At what biaxial strain in the (0001) plane does the volume per atom of Al2AsP (R3m) come to 21.70 Å³, within 0.10 Å³? This is answered by calculations with PET-OMat-S, carried out in UPET 0.3.1. The settings covered by the runs are -3, -1.5, 0, +1.5 and +3 %. No other settings can be checked with this data.

The first run, at 0 %, gives 22.16 Å³. We know that stretching a crystal usually gives it more volume. With the value so far too high, the next run is placed at -1.5 %. It gives 21.67 Å³.

This is within the tolerance, and the search ends after two runs. If one interpolates between the runs, a value of exactly 21.70 Å³ corresponds to about -1.41 %.